At which pressure does the volume per atom of Li2TaNbO6 (Amm2) reach 11.29 Å³, within 0.10 Å³? Calculations with PBEsol in Quantum ESPRESSO answer this. The calculations are limited to 0, 5, 10 and 20 GPa.

The run at 0 GPa comes first and gives 13.89 Å³. The value so far is too high. Since pressure lowers the volume per atom, the next setting is 5 GPa, which gives 13.03 Å³. Right direction, too short a step. Going on to 10 GPa gives 12.37 Å³. From a straight line through the last two runs, the estimate is 18.2 GPa. The run at 20 GPa, nearest to it, gives 11.23 Å³. This lies close enough to the target of 11.29 Å³, and the search is complete after four runs.